A screen of crystals of 5 elements for a target band gap

Using r2SCAN in VASP, we went through 10 crystals of 5 elements one candidate at a time, looking for one with a band gap of 1.65 eV, within 0.10 eV. The geometries used throughout were relaxed beforehand with PBEsol, a different method from the one used for the properties. The mean atomic mass is already known for every candidate and is listed below.

```
candidate,structure,mean atomic mass (u)
Ga2Au4Sn4BiSb,P-42m,144
Lu2TaNbSi4O16,P-4m2,41
Y2Nb2SeSN4,P3m1,53
LaTaSiGeO8,I-4m2,46
MgAlGa3CdO8,R3m,36
Sr5CaGeSnO2,Amm2,70
K2Li8NbSbO10,P1,23
ZrTiSnPbO6,Imm2,56
CdPbTeSO6,Pm,58
Ni2PtIrSi3Ge,Pm,83
```

Among crystals of 5 elements, a higher mean atomic mass has mostly gone together with a smaller band gap in earlier results. This trend guides which candidate we try next.

Calculating K2Li8NbSbO10 first, we find a band gap of 4.27 eV. The value lies above the target, so we move to Ni2PtIrSi3Ge, whose higher mean atomic mass of 83 u should help. It gives 0.00 eV. Following a straight line through the previous two results, the target lies at a mean atomic mass of about 60 u. We therefore take CdPbTeSO6, whose mean atomic mass of 58 u is closest among the rest, and obtain 2.70 eV. A linear estimate from the two latest results points to a mean atomic mass around 68 u, and Sr5CaGeSnO2 (70 u) is the nearest candidate still left. It gives 0.00 eV. In short, the search comes up empty. Judging by the results so far and the rule we followed, the wanted crystal should have a mean atomic mass between 58 u and 70 u, but the candidates not yet computed all lie outside this range. The closest value we obtained was 2.70 eV, for CdPbTeSO6.